Among 12 crystals that contain magnesium, one is sought whose bulk modulus equals 52.13 GPa to within 5.00 GPa. Candidates are calculated one by one with PBEsol in Quantum ESPRESSO. Earlier calculations provide the following formation energy for the candidates.

```
candidate,structure,formation energy (eV/atom)
Mg3ZnO4,R-3m,-2.431
SrMgTe2,R-3m,-1.249
KYMgN2,P-4m2,-0.731
MgHgTe2,P6_3mc,-0.460
MgZnGa4O8,F-43m,-2.045
MgTaVO6,Cm,-2.669
MgZnAl4S8,F-43m,-1.155
Rb2MgC2O6,R-3m,-1.952
K2Mg2SbP,Imma,-0.613
MgAu,CsCl type,-0.595
Mg2Sn,antifluorite,-0.217
CaMg2AsP,P3m1,-0.957
```

The choice is guided by earlier results for crystals that contain magnesium. In these, a higher formation energy mostly accompanies a lower bulk modulus. For the first candidate, Mg2Sn, the calculated bulk modulus is 44.26 GPa. This is too low, so a crystal with a lower formation energy is next: MgHgTe2, with -0.460 eV/atom. It gives 38.75 GPa. The rule of thumb fails for MgHgTe2, whose result moved away from the target. The formation energy is therefore only a partial guide, and the search continues. Since the value is too low, the search moves to a lower formation energy. K2Mg2SbP, with -0.613 eV/atom, gives 26.30 GPa. Contrary to the expected tendency, K2Mg2SbP lies further from the target than before. The formation energy alone does not decide the outcome, and the search goes on. Since the value is too low, the search moves to a lower formation energy. CaMg2AsP, with -0.957 eV/atom, gives 56.45 GPa. This crystal is the one sought, and the search ends.